Target for ScGaO3 (R32): a lattice parameter a of 5.055 Å, within 0.008 Å. I change the pressure and calculate each setting with PBEsol+D3(BJ) in the unnamed code. For this, I am restricted to runs at 0, 4, 8 and 16 GPa.

Starting at 0 GPa, I get 5.122 Å.

Result is too high. From physics, pressure usually shortens the lattice parameters. Next I ran 8 GPa, and it gave 5.072 Å.

Still short of the target after a step the right way. I tried 16 GPa, further on: 5.030 Å.

End of search, no setting found. The results for the neighbouring settings 8 GPa and 16 GPa bracket 5.055 Å, yet both miss the tolerance. Best is 8 GPa, giving 5.072 Å. By linear interpolation the target would sit near 11.2 GPa.